# Worked exercise: setting the bulk modulus of ZnS (wurtzite) through the biaxial strain in the (11-20) plane

For ZnS (wurtzite), the question was which biaxial strain in the (11-20) plane would bring the bulk modulus to 90 GPa, within 1 GPa. Runs with PBEsol in Quantum ESPRESSO were made to settle it. Calculations were limited to the settings -3, -2, -1 and 0 %.

Starting at -2 %, we found 87 GPa. As the first value was too low and its trend unknown, a second run was made at -1 %, which gave 84 GPa. Treating the last two results as lying on a straight line gave an estimate of about -3.0 %, so the next run was made at -3 %, yielding 90 GPa. This was within the tolerance of the target, and the search ended after three runs.